The question was at which biaxial strain in the (100) plane the mean nearest-neighbour distance of In2CuSn2 (C2/c) would come to 2.7199 Å, with a tolerance of 0.0020 Å. Calculations with PBEsol in VASP were used to answer it. Runs were limited to -1, -0.5, 0, +0.5 and +1 %, and the answer was sought among these settings only.

The search began with a run at 0 % and a result of 2.7119 Å. The result was too low, and it is known that stretching a crystal usually moves its atoms apart. The search therefore moved to +0.5 %, which gave 2.7203 Å. This met the requirement, and no further runs were made. An interpolation between the runs gave about +0.476 % as the setting for exactly 2.7199 Å.